## The pressure at which Y2TaNbO8 (P2) reaches a given lattice parameter a

The question here is what pressure brings the lattice parameter a of Y2TaNbO8 (P2) to 5.12 Å, within 0.01 Å. Runs with PBE in Quantum ESPRESSO 7.5 are used to find it. Within this data set, results can only be looked up at 0, 4, 8 and 12 GPa.

The first setting tried is 0 GPa, and the result is 5.14 Å.

At this point the value is too high. The search continues on the side given by the fact that pressure usually shortens the lattice parameters, which leads to 4 GPa and a result of 5.11 Å.

Since this falls within the tolerance, the search is complete.

Interpolated between the runs, the point where the value is exactly 5.12 Å lies at about 2.67 GPa.